Search among cadmium-doped crystals for a given substitution energy

The search covers 9 cadmium-doped crystals and looks for a substitution energy of 10.771 eV within 0.400 eV. Each candidate is calculated in turn with r2SCAN in the unnamed code. Earlier calculations give the distance to the site's neighbours of each candidate:

| candidate | crystal structure | defect | mean distance to neighbours (Å) |
|---|---|---|---|
| ZnAg2I4 | Pmn2_1 | Cd-doped, cell of 28 atoms | 2.8127 |
| NaIn2TlC2 | P-6m2 | Cd-doped, cell of 24 atoms | 3.6349 |
| YSc3Al2N6 | C2 | Cd-doped, cell of 36 atoms | 2.3672 |
| Co | fcc | Cd-doped, cell of 27 atoms | 2.5817 |
| SiO2 | P4_12_12 | Cd-doped, cell of 24 atoms | 2.1070 |
| MgInAg2F7 | Imma | Cd-doped, cell of 44 atoms | 2.2365 |
| Al3Cu | P4/mmm | Cd-doped, cell of 32 atoms | 2.9008 |
| ZrO2 | P2_1/c | Cd-doped, cell of 24 atoms | 2.2822 |
| LiMg7 | P-6m2 | Cd-doped, +0.5% biaxial strain in the (0001) plane, cell of 24 atoms | 3.1434 |

Within cadmium-doped crystals, candidates with a larger distance to the site's neighbours have mostly shown a lower substitution energy in earlier results, which directs the selection.

Cd-doped ZnAg2I4 comes first and gives −0.040 eV.

The result lies below the target, so the search moves to a smaller distance to the site's neighbours. Cd-doped SiO2, at 2.1070 Å, gives 10.853 eV.

This crystal is the one sought, and the search ends.